In this section, 11 films with (110) faces that contain phosphorus were searched for one with a surface energy of 1.61 J/m² to within 0.03 J/m². The runs were made one after another with SevenNet-l3i5 in SevenNet. The mean nearest-neighbour distance of each candidate was known from earlier calculations and is listed in the following table.

```
candidate       crystal structure    film  mean nearest-neighbour distance (Å)
InP(110)              zinc blende  12.6 Å                               2.5617
AlP(110)              zinc blende   3.9 Å                               2.3284
AlGaInP3(110)              C222_1   5.3 Å                               2.3956
AlInP2(110)                Pmc2_1  10.4 Å                               2.4008
Al2Ga2PN3(110)               Fmm2   9.5 Å                               1.9219
GaInP2(110)                 I-42d   4.0 Å                               2.3710
RhPSe(110)                  P2_13   8.2 Å                               2.2779
BP(110)               zinc blende   6.4 Å                               1.9155
CdGeP2(110)                 I-42d   8.1 Å                               2.3836
GaP(110)              zinc blende   9.6 Å                               2.3503
SrCaPBr(110)               P4/mmm  12.3 Å                               2.9398
```

For films with (110) faces that contain phosphorus, earlier work had found that the surface energy tended to be lower when the mean nearest-neighbour distance was larger. This served as a guide in choosing candidates. The search began with InP(110), which gave 0.57 J/m². The result fell short of the target, and a candidate with a smaller mean nearest-neighbour distance was chosen, BP(110) at 1.9155 Å. This gave 1.61 J/m². With this, the crystal in question had been found, and the search concluded.